# Screening of crystals that contain aluminium by Young's modulus

The task is to find which of 11 crystals that contain aluminium has a Young's modulus of 75 GPa, within 7 GPa. The Young's modulus is calculated for one candidate at a time with PET-OMat-S in UPET. From previous calculations, the following values of the volume per atom are known for the candidates.

| candidate | volume per atom (Å³) |
|---|---|
| Al3CuAs2Te2 (P-4m2) | 25.7 |
| AlFeAsN (P3m1) | 15.8 |
| AlTlAsP (Cc) | 25.6 |
| YScAlN3 (C2/m) | 11.6 |
| Al2InAs3 (P3m1) | 25.4 |
| AlFeCo2 (P4/mmm) | 11.6 |
| Al2Si2O7 (Fd-3m) | 8.5 |
| Ti5Al10Rh (P4mm) | 15.7 |
| Ti2Al5Ag (Amm2) | 16.1 |
| AlGaPN (Pmn2_1) | 15.7 |
| AlGa2AsP2 (I-4m2) | 21.8 |

In earlier work on crystals that contain aluminium, crystals with a larger volume per atom have mostly shown a lower Young's modulus. The next candidate is chosen with this in mind.

The first calculation, for AlGa2AsP2, yielded 111 GPa.

The value lies above the target. The next calculation was for Al2InAs3, which has a larger volume per atom (25.4 Å³), and the result was 84 GPa.

The result exceeds the target. The next candidate is therefore Al3CuAs2Te2, whose volume per atom is larger at 25.7 Å³. Its result was 79 GPa.

The result matches the target of 75 GPa, so this is the crystal that was looked for. The search took three runs.